## Which of the point defects in crystals that contain sulfur has the wanted change in volume per atom

The task is to find a crystal with a change in volume per atom of -3.289 %, within 0.200 %, among 10 point defects in crystals that contain sulfur. Each candidate is calculated separately with PBE+D3(BJ) in VASP 6.6.1.

The distance to the site's neighbours of each candidate has been calculated before. The table that follows reports these results.

| candidate | crystal structure | defect | mean distance to neighbours (Å) |
|---|---|---|---|
| VSbS4 | P-6m2 | Hf-doped, cell of 24 atoms | 2.538 |
| GaIn3Se3S | P3m1 | I-doped, cell of 32 atoms | 2.961 |
| HfS2 | CdI2 type | Sn-doped, cell of 27 atoms | 2.576 |
| NbW2MoS8 | Cm | 6.25% P | 2.425 |
| Ga4Se3S | P3m1 | N-doped, cell of 32 atoms | 1.962 |
| Sb2SeSI2 | P2_1/m | 25% Te | 2.938 |
| MoSeS | P3m1 | 8.33% Br | 2.628 |
| In4Se3S | C2/m | 6.25% Pb | 2.837 |
| TiSn2S6 | C2/m | Al-doped, cell of 27 atoms | 2.437 |
| ReMo3S8 | Pmm2 | Ta-doped, cell of 24 atoms | 2.434 |

The choice is guided by a trend seen in earlier results for point defects in crystals that contain sulfur. In these, the change in volume per atom is mostly larger where the distance to the site's neighbours is larger. A first calculation for NbW2MoS8 with 6.25% P gives a change in volume per atom of -0.809 %. The result exceeds the target. We therefore turn to N-doped Ga4Se3S, whose distance to the site's neighbours of 1.962 Å is smaller. Its value is -3.204 %. The result falls within the tolerance around the target. This crystal is therefore the one looked for, found after two runs.